Searching crystals of two elements for a target effective electron mass

Which of 9 crystals of two elements has an effective electron mass of 0.475 mₑ, within 0.010 mₑ? We calculate the effective electron mass for one candidate at a time, using PBEsol in VASP 6.6.1. Below is the minimum direct gap of each candidate. These numbers are from earlier calculations.

```
candidate    structure  minimum direct gap (eV)
Ge3C5            P-43m                      1.6
CsI          rock salt                      3.9
Si2C3            I-4m2                      1.4
SiSn       zinc blende                      0.6
GaN               R-3m                      1.2
Ge2O3           P2_1/c                      1.9
SrF2              Pnma                      7.1
Cu2Se            Pn-3m                      1.6
Si9Ge            I-4m2                      0.4
```

The choice was guided by earlier results for crystals of two elements. In that group, those with a larger minimum direct gap mostly have a larger effective electron mass.

We start with Si9Ge. The result is 0.255 mₑ.

Since the result is too low, we look for a larger minimum direct gap. Ge3C5 has 1.6 eV. Its result is 0.351 mₑ.

A linear estimate from the last two results gives a minimum direct gap of about 3.2 eV. CsI is the closest of the remaining candidates, with 3.9 eV. It gives 0.338 mₑ.

With CsI, we got further from the target. This does not fit the rule of thumb. The minimum direct gap is only part of the story. The search continues. Since the result is too low, we look for a larger minimum direct gap. SrF2 has 7.1 eV. Its result is 0.476 mₑ.

The target is met by SrF2, at 0.476 mₑ. In total we made four runs.